# Tuning the minimum direct gap of SiC (zinc blende) by shear strain between [001] and [110]

Target: minimum direct gap of 4.13 eV for SiC (zinc blende), within 0.02 eV. Setting to vary: shear strain between [001] and [110]. Calculations with PBE in FLEUR. Crystal structures: relaxed with PBEsol first. The values here were calculated on those. We can compute at 0, +1.8, +3.6 and +5.4 % and at no other settings.

At +1.8 % the value is 4.42 eV. Value too high so far. Direction unknown, so tried 0 %. Got 4.55 eV. A line through the last two points hits the target near +5.8 %. Closest option is +5.4 %. Got 4.12 eV. That is within the tolerance. We stop here.

Here are the runs in the order they were done.

| strain (%) | minimum direct gap (eV) |
|---|---|
| 1.8 | 4.42 |
| 0 | 4.55 |
| 5.4 | 4.12 |